The aim is to find the pressure at which the band gap of Cu2Se (Pn-3m) reaches 1.57 eV, to within 0.01 eV. The band gap is calculated with PBEsol+D3 in SIESTA 5.4.2. Calculations are available only at the following settings: 0, 1.5, 3 and 4.5 GPa.

The search begins at 0 GPa, which gives 1.72 eV. With the first value too high at an end of the available range, all remaining settings lie on one side of it. Next comes 3 GPa, at which the result is 1.62 eV.

A linear estimate based on the last two runs gives about 4.5 GPa. Taking the nearest available setting, 4.5 GPa, the result is 1.57 eV. This is within the tolerance, and the search ends after three runs.